The task is to set the biaxial strain in the (110) plane so that the mean nearest-neighbour distance of K2AgF4 (I4/mmm) is 2.264 Å, give or take 0.001 Å. We use PET-MAD-S 1.6 calculations in UPET. The runs are limited to -1.5, -0.75, 0, +0.75 and +1.5 %.

We start at 0 %. The result is 2.277 Å. It is known that stretching a crystal usually moves its atoms apart. The current value is too high, so the next setting was −1.5 %. This run gave 2.264 Å. This is within the tolerance of the target, so the search ends.